Among 10 crystals that contain silicon, we look for one with a density of 1.951 g/cm³, within 0.200 g/cm³. We calculate candidates one by one with revPBE in the unnamed code.

The table lists the mean atomic mass of each candidate, which we already know.

```
candidate,structure,mean atomic mass (u)
Lu2Ru3Si5,Ibam,79.36
TiSi2,fluorite,34.68
NiSi2,fluorite,38.29
Si2Ge3Sn,Imm2,65.46
Nb2CrSi6,C222,45.15
HfNb2Si6,C222,59.20
Ti3Ni3SiGe2,P-62m,54.78
SiO2,C222_1,20.03
Ti3W3SiGe2,P-62m,96.50
Ti3Mo3SiGe2,P-62m,67.20
```

For crystals that contain silicon, earlier results link a higher mean atomic mass to a higher density in most cases. We let this steer the search.

First we calculate NiSi2, which gives a density of 4.666 g/cm³.

Since the value lies above the target, we move to a lower mean atomic mass and take SiO2, at 20.03 u. It yields 2.058 g/cm³.

This is the crystal we are looking for, so the search stops here.